## Finding the share of C replaced by Ge that gives Sn3C5 (P-43m) a chosen lattice parameter a

We want the share of C replaced by Ge at which Sn3C5 (P-43m) has a lattice parameter a of 6.0403 Å, within 0.0700 Å. To find it, runs are made with PBEsol in GPAW 26.7.0. Only the settings 0, 60, 80 and 100 % are available for calculation.

Starting at 60 %, we obtain 5.5154 Å. The result falls short of the target, but it does not tell us which way to go. A second run at 0 % gives 4.6732 Å. The last two points, joined by a straight line, reach the target at about 97 %. The closest available setting, 100 %, gives 6.0064 Å. Since this is close enough to 6.0403 Å, the search ends at this point.